Here the band gap of ZnSiN2 (R-3m) should come out at 2.35 eV, within 0.01 eV. The unknown is the pressure. We search for it with PBEsol runs in VASP 6.6.1. We can only run the calculations at 0, 2, 4, 6 and 8 GPa.

Run one, at 0 GPa, returns 2.23 eV. The first setting was the outermost one available. Its value was too low. So the remaining choices all lie on one side. We try 4 GPa next and obtain 2.31 eV. From the last two runs, a linear estimate gives roughly 6.0 GPa. The closest setting we can use is 6 GPa. There the value is 2.35 eV. This meets the target of 2.35 eV. We stop here.